**Adjusting the share of O replaced by Se to set the density of MgO (rock salt)**

In this section, the share of O replaced by Se was sought at which the density of MgO (rock salt) reached 4.02 g/cm³ to within 0.03 g/cm³. The runs were made with r2SCAN in VASP. Calculations could be performed at 0, 25, 75 and 100 %, and at these settings alone.

The value obtained in the first run, at 100 %, was 4.20 g/cm³. The first run used the extreme setting at one end of the available range, and its value was already too high. Only settings on one side of it could therefore bring the value down, and the next run used 25 %, which gave 3.73 g/cm³.

A linear estimate from the last two runs placed the target near 71 %. The run was made at the nearest available setting, 75 %, and gave 4.03 g/cm³. Since the value was within the tolerance, the search concluded, having required three runs in all.